Cd4TeSeS2 (Pm): formation energy against share of Cd replaced by Mg

The task is to find the share of Cd replaced by Mg for which the formation energy of Cd4TeSeS2 (Pm) equals −1.3864 eV/atom, allowing 0.0400 eV/atom. Runs are done with PET-MAD-S 1.6+D3(BJ) in UPET. Calculations are limited to the settings 0, 12.5, 50, 87.5 and 100 %.

Run 1, at 12.5 %, gives −0.8118 eV/atom.
The value is too high, but a single run gives no direction. Tried 87.5 % next and got −1.3614 eV/atom.
Inside the tolerance, so search finished. Total: two runs.